Matching a required band gap of KCSN (Pbcm) through the thickness of a film with (010) faces

For KCSN (Pbcm), the thickness of a film with (010) faces was varied to bring the band gap to 4.64 eV, within 0.01 eV. Each run was an r2SCAN calculation in VASP. For this question, the available settings were 6.6, 9.9, 13.1 and 16.4 Å, and each run used one of these values.

The first run, at 16.4 Å, gave 4.61 eV. With the first result too low at the outermost setting, only one direction was left to search. I then ran 13.1 Å, and it gave 4.64 eV. Since this lay within the tolerance, no further runs were needed, and two runs had been made in total.